At what biaxial strain in the (0001) plane does the minimum optical phonon frequency of WC (WC type) come to 615.46 cm⁻¹, to within 2.00 cm⁻¹? I looked for it with PBEsol, run in VASP 6.6.1. The settings available to me are -4.5, -3, -1.5 and 0 %, and nothing in between.

At 0 %, the first result is 590.24 cm⁻¹. Since the first run already used a setting at the end of the range, there was nowhere to go but back. Its value had been too low. I moved to −1.5 %. That run gives 604.77 cm⁻¹. Drawing a straight line through the last two points puts the target near −2.6 %. The nearest setting I can use is −3 %. It gives 615.11 cm⁻¹. That is within the tolerance, so the search stops here.